Effective hole mass among crystals that contain rubidium

Target: an effective hole mass of 1.529 mₑ, within 0.100 mₑ. Candidates: 14 crystals that contain rubidium. Method: r2SCAN in GPAW 26.7.0, one calculation at a time. Each candidate has a known band gap from earlier work. The values are these:

| candidate | structure | band gap (eV) |
|---|---|---|
| Rb2Pt3Se2S2 | Fmm2 | 1.4 |
| RbZn2BBr2O3 | R32 | 4.3 |
| RbLiS | P4/nmm | 3.4 |
| CsRb6Na5O12 | Pmm2 | 1.8 |
| Rb2CuSbCl6 | Fm-3m | 0.8 |
| CsRbAs2O4 | Pmc2_1 | 4.2 |
| RbScCdN2 | P-4m2 | 0.6 |
| RbLiSe | P4/nmm | 2.9 |
| Rb4B4Se9S3 | P1 | 2.0 |
| Rb2AgSbBr6 | Fm-3m | 1.1 |
| Rb2TiCu2S4 | P4_2/mcm | 1.9 |
| Rb2B2SeS5 | P2_1 | 2.4 |
| RbKTe3 | Cmc2_1 | 0.8 |
| Rb2LiLuCl6 | R-3m | 5.9 |

In crystals that contain rubidium, the effective hole mass is mostly larger where the band gap is larger. Earlier results show this, and we use it to choose. The first candidate is Rb4B4Se9S3. Its effective hole mass comes out at 1.248 mₑ. Too low. Next comes a crystal with a larger band gap, Rb2B2SeS5 (2.4 eV). Result: 1.477 mₑ. This crystal matches the target 1.529 mₑ. The search stops after two runs.